Which biaxial strain in the (001) plane brings the volume per atom of FeCo3 (Pmm2) to a set value

Using PBEsol in GPAW 26.7.0, we calculate the volume per atom of FeCo3 (Pmm2) at several values of the biaxial strain in the (001) plane until it reaches 10.54 Å³, within 0.01 Å³. Here the available settings are -1, -0.5, 0, +0.5 and +1 %, and results exist for no others.

Starting at 0 %, the result is 10.66 Å³. As the value we have is too high, we use the fact that stretching a crystal usually gives it more volume to decide where to go next. This points to -1 %, for which the calculation gives 10.54 Å³. Since this lies within the tolerance of the target value, we stop here, having made two runs in total.